Finding the pressure that gives ScRu (CsCl type) a chosen mean nearest-neighbour distance

For ScRu (CsCl type), we look for the pressure that gives a mean nearest-neighbour distance of 2.72 Å, accepting a deviation of 0.01 Å. The runs are done with Quantum ESPRESSO at the PBEsol level. Each run must use one of the settings 0, 4, 8, 12 and 16 GPa. Other settings are not available.

We begin with 0 GPa, which yields 2.74 Å. Known from physics: pressure usually brings the atoms closer together. With the current value too high, the search moves to 8 GPa and obtains 2.70 Å. From a linear estimate through the two most recent runs, the target should lie at about 4.0 GPa. The next run is at 4 GPa, the nearest available setting, and gives 2.72 Å. The result is within the tolerance, which completes the search. In total we made three runs.

Below, the runs described in this section are listed in the order in which they were done.

| pressure (GPa) | mean nearest-neighbour distance (Å) |
|---|---|
| 0 | 2.74 |
| 8 | 2.70 |
| 4 | 2.72 |